## Selecting by ionisation energy from a set of films that contain calcium

Problem: among 9 films that contain calcium, find one with an ionisation energy within 0.1 eV of 6.5 eV. Method: PBE0@PBE, in GPAW, calculating one candidate after another. These calculations start from structures that had already been relaxed with r2SCAN.

For each candidate, the band gap is available from earlier calculations, as listed here.

```
candidate       crystal structure    film  band gap (eV)
CaC2(010)                    C2/c   6.1 Å           4.09
CaCN2(11-20)                 R-3m   3.7 Å           5.30
CaCd2P2(11-20)              P-3m1   4.3 Å           2.43
CsCaBr3(10-10)           P6_3/mmc  20.0 Å           6.51
CaSO4(100)                   Cmcm  10.5 Å           8.24
CaGaGeH(11-20)               P3m1   6.2 Å           1.41
Ca2PI(11-20)                 R-3m  17.2 Å           3.01
CaSe(110)               rock salt   8.3 Å           3.65
CaCd2C3N6(010)               C2/m  16.0 Å           4.42
```

We can be guided by a trend seen before in films that contain calcium: those with a larger band gap mostly have a higher ionisation energy.

Starting with Ca2PI(11-20), we find an ionisation energy of 4.7 eV. The value falls short, which points to a crystal with a larger band gap. For CaCN2(11-20) (band gap 5.30 eV) the calculation yields 6.5 eV. This is the crystal we were looking for, so the search ends after two runs.